### Picking out one of the films with (010) faces by its electron affinity

Among 14 films with (010) faces, I looked for one with an electron affinity of 1.02 eV (within 0.10 eV), calculating the candidates one after another with HSE06@PBE in GPAW 26.7.0. Before these calculations, all structures had been relaxed with PBEsol.

The table below lists the band gap for each candidate, taken from earlier calculations.

```json
[
  {"candidate": "AlBN2(010)", "crystal structure": "Pmc2_1", "film": "10.0 Å", "band gap (eV)": 3.3},
  {"candidate": "AlGaSe3(010)", "crystal structure": "Cm", "film": "5.7 Å", "band gap (eV)": 1.8},
  {"candidate": "Ga5SbAs4(010)", "crystal structure": "Cm", "film": "8.1 Å", "band gap (eV)": 1.5},
  {"candidate": "Si4GeSn(010)", "crystal structure": "Imm2", "film": "8.0 Å, H-capped", "band gap (eV)": 1.5},
  {"candidate": "MgZnCdO3(010)", "crystal structure": "Cm", "film": "5.0 Å", "band gap (eV)": 3.1},
  {"candidate": "RbK5Cl6(010)", "crystal structure": "C2/m", "film": "20.0 Å", "band gap (eV)": 5.7},
  {"candidate": "SiGeO4(010)", "crystal structure": "Pc", "film": "21.2 Å", "band gap (eV)": 4.9},
  {"candidate": "K4NaCl5(010)", "crystal structure": "Immm", "film": "9.2 Å", "band gap (eV)": 6.2},
  {"candidate": "Al2GaSbP2(010)", "crystal structure": "–", "film": "12 Å, Sb at the surface", "band gap (eV)": 0.7},
  {"candidate": "Nb2O5(010)", "crystal structure": "Pmmn", "film": "19.3 Å", "band gap (eV)": 3.0},
  {"candidate": "Ga5AsP4(010)", "crystal structure": "Cm", "film": "3.9 Å", "band gap (eV)": 2.5},
  {"candidate": "Li2PdO2(010)", "crystal structure": "Immm", "film": "5.7 Å", "band gap (eV)": 3.0},
  {"candidate": "HfO2(010)", "crystal structure": "P2_12_12", "film": "5.1 Å", "band gap (eV)": 3.5},
  {"candidate": "Bi2O3(010)", "crystal structure": "P2_1/c", "film": "4.0 Å", "band gap (eV)": 4.3}
]
```

For films with (010) faces, earlier results show that the electron affinity is mostly smaller where the band gap is larger, so the search follows that trend. For the first candidate, MgZnCdO3(010), the calculated electron affinity is 3.83 eV. That is too high, so the next candidate should have a band gap that is larger: K4NaCl5(010), with 6.2 eV. It gives 1.07 eV. This crystal fits the requirement, so no further candidates need to be checked.